Progress on adjusting pressure to bring the change in volume per atom of CaCN2 (R-3m) to a target value

For CaCN2 (R-3m), the task is to tune the pressure until the change in volume per atom is -7.81 %, within 0.30 %. Each setting is calculated with PET-OMat-S in UPET. We can run the calculation at 2, 4, 6 and 8 GPa, but not at settings between these values.

The first run, at 2 GPa, gives -2.93 %. The first run already used the setting at the end of the range, and its value came out too high. Only settings on one side remain, so the next run used 4 GPa, which gave -5.50 %.

A linear estimate from the two most recent runs gives about 5.8 GPa. The nearest available setting is 6 GPa, which yields -7.69 %. That meets the target of -7.81 % within the tolerance, which ends the search after three runs.